The task is to find the share of O replaced by Ge that brings the lattice parameter a of SnO2 (rutile) to 5.993 Å, within 0.060 Å. Each run is a calculation with r2SCAN in VASP. The calculations are limited to the settings 0, 6.25, 12.5 and 25 %.

We begin at 0 %. The result is 4.766 Å. A first result below the target at the outermost setting leaves only one direction open. The search therefore turns to 6.25 % and finds 4.906 Å. The last step went the right way, but not far enough. We continue to 25 %. This gives 5.962 Å. The result agrees with the target 5.993 Å within the tolerance. We stop after three runs.